Which biaxial strain in the (100) plane gives ZnCu2GeS4 (Ama2) a density of 4.220 g/cm³, allowing 0.005 g/cm³? The answer comes from calculations with PET-OMat-S, run in UPET. Runs can only be done at -1.5, -0.75, 0, +0.75 and +1.5 %. Nothing in between is available.

Starting at +1.5 %, the calculation returns 4.148 g/cm³. We know that stretching a crystal usually lowers its density. With the value so far too low, the next setting to try is +0.75 %. It gives 4.173 g/cm³. A straight line through the last two runs reaches the target at about -0.66 %. The nearest available setting is -0.75 %, which gives 4.223 g/cm³. This lies within the tolerance, and the search ends.